The aim is to find the thickness of a film with (110) faces at which SnSe2 (I-42d) has a band gap of 1.97 eV, to within 0.01 eV. Calculations use HSE06@PBE in GPAW. The crystal structures had been relaxed with PBE before these calculations. Only the settings 8.9, 13.4, 17.8 and 22.3 Å can be computed, and the search is restricted to them.

Starting from 17.8 Å, the calculation returns 2.00 eV.

The first value is too high, and one point gives no direction. The run at 22.3 Å returns 1.96 eV. That meets the target of 1.97 eV within the tolerance. The search ends after two runs.